Among 12 crystals that contain phosphorus, we search for one whose band gap equals 1.948 eV to within 0.200 eV. Each candidate is calculated in turn with HSE06 in VASP 6.6.1. The crystal structures entering these calculations had been relaxed with r2SCAN in a prior step.

Each candidate's mean atomic mass, known beforehand, appears in the table below.

```
candidate	mean atomic mass (u)
Li3PO4 (Pnma)	14
AlGa3P4 (P3m1)	45
YP (CsCl type)	60
Al3SbAsP (Cm)	51
In2AsP (P2_13)	84
Ag6AsPS6 (R3)	68
Ga7Sb2As4P (R3m)	76
Sr6BiPN2 (Fm-3m)	79
Al3In2As3P2 (R3m)	60
Al5SbP2N2 (R3m)	35
NaSrP (half-Heusler)	47
Zn4AsPH2O10 (P1)	29
```

Earlier results give a useful pointer here: among crystals that contain phosphorus, those with a higher mean atomic mass tend, in most cases, to have a smaller band gap.

The search starts with Li3PO4, whose band gap is found to be 7.888 eV. This is too high, so a crystal with a higher mean atomic mass is chosen next: Ag6AsPS6, with a mean atomic mass of 68 u. It gives 2.001 eV. Since this result falls within the tolerance, this is the crystal that was sought, found after two runs.